Finding the strain along [001] under uniaxial stress that gives GaIn5As5N (Cm) the wanted volume per atom

The goal is a volume per atom of 26.137 Å³ for GaIn5As5N (Cm), within 0.010 Å³. We vary the strain along [001] under uniaxial stress and calculate each setting with PET-OMat-S in UPET. Only -1.5, -0.75, 0, +0.75 and +1.5 % are available as settings for the runs.

Our first run uses 0 % and returns 25.983 Å³.

With the value too low, we turn to +0.75 %, because stretching a crystal usually gives it more volume. This run gives 26.061 Å³.

Fitting a straight line to the last two runs puts the target near +1.48 %. We take +1.5 %, the closest setting, which yields 26.135 Å³.

The result falls within the tolerance, and we stop after three runs.

The following table collects the runs described above in the order in which they were carried out.

| strain (%) | volume per atom (Å³) |
|---|---|
| 0 | 25.983 |
| 0.75 | 26.061 |
| 1.5 | 26.135 |